This search looks for the pressure at which Ga2PN (R3m) has a volume per atom of 15.34 Å³, within 0.08 Å³. Each run uses PBE in VASP. Runs are available only at 0, 3, 6, 9 and 12 GPa.

Starting at 0 GPa, the calculation gives 16.16 Å³. The last result was too high. The next setting was chosen on the side indicated by a known effect. That effect is that pressure lowers the volume per atom. With 3 GPa, the value is 15.71 Å³. The last two runs, joined by a straight line, point to about 5.5 GPa. The next run is at 6 GPa, the nearest setting. It gives 15.32 Å³. No further runs are needed. The tolerance is met.